**Selection from crystals of space group P3m1 that contain sulfur by density**

Which of 11 crystals of space group P3m1 that contain sulfur has a density of 6.078 g/cm³, within 0.070 g/cm³? The density is calculated with PBE+D3(BJ) in GPAW 26.7.0, one candidate at a time.

For every candidate, the mean atomic mass is known in advance, as listed here.

```
candidate    mean atomic mass (u)
TaNb3Se4S4                   75.3
TiTaSe2S2                    75.1
HfSnSe2S2                    86.5
Zr2SeS3                      59.6
ScAuSeS                      88.2
Ge2TeS3                      61.5
AlGaIn2Se3S                  74.4
Ga4Tl4Se7S                  105.1
TaWSeS3                      90.0
ZrReMo2S8                    60.5
PtReMo2S8                    69.1
```

In earlier results for crystals of space group P3m1 that contain sulfur, the density is mostly higher when the mean atomic mass is higher. This relation is used to select the next candidate.

1. Candidate 1 is TaWSeS3, and the result is 8.006 g/cm³.
2. The value lies above the target, so Ge2TeS3, whose mean atomic mass is lower at 61.5 u, is calculated next. It gives 4.847 g/cm³.
3. Drawing a straight line through the two latest results gives a mean atomic mass of roughly 72.6 u. Among the candidates left, AlGaIn2Se3S (74.4 u) is closest and gives 4.760 g/cm³.
4. The result for AlGaIn2Se3S moved away from the target, contrary to the working rule, so the mean atomic mass does not determine the outcome alone. The search continues. With the result too low, the search turns to a higher mean atomic mass. ScAuSeS, with 88.2 u, gives 6.221 g/cm³.
5. A linear estimate based on the last two results points to a mean atomic mass of about 86.8 u, and HfSnSe2S2, the nearest remaining candidate at 86.5 u, yields 6.051 g/cm³.

This matches the target within the tolerance, so this crystal is the one sought.